# Solution: tuning the film height of ZrHfSe4 (single layer) through the biaxial strain in its plane

I want the biaxial strain in its plane at which ZrHfSe4 (single layer) has a film height of 3.18 Å, to within 0.01 Å. To find it, I run PET-OMat-S calculations in UPET. Only the following settings can be computed: 0, +0.8, +1.6 and +2.4 %.

My first calculation is at +2.4 %, and the result is 3.10 Å. Starting from the extreme setting gave a value that is too low, so I move inward to +0.8 %. The result is 3.16 Å. A straight line through the last two runs reaches the target at about +0.27 %. The nearest available setting is 0 %, which gives 3.18 Å. This satisfies the tolerance, so no further run is needed.